Exercise: find the share of Se replaced by S for which the mean nearest-neighbour distance of PdSe2 (Pa-3) equals 2.222 Å to within 0.004 Å. We use PBE, as implemented in Quantum ESPRESSO. Runs are possible only at the settings 0, 37.5, 50, 87.5 and 100 %.

At 87.5 %, the calculation gives 2.233 Å. We are above the target. To find the direction, we make a second run at 37.5 %. It yields 2.380 Å. Going that way made things worse. So we go the other way, to 100 %, and obtain 2.213 Å. No available setting meets the tolerance. The target 2.222 Å falls between the results for 87.5 % and 100 %, which are neighbours. We report 100 % as the closest, giving 2.213 Å. Linear interpolation puts the target near 94 %.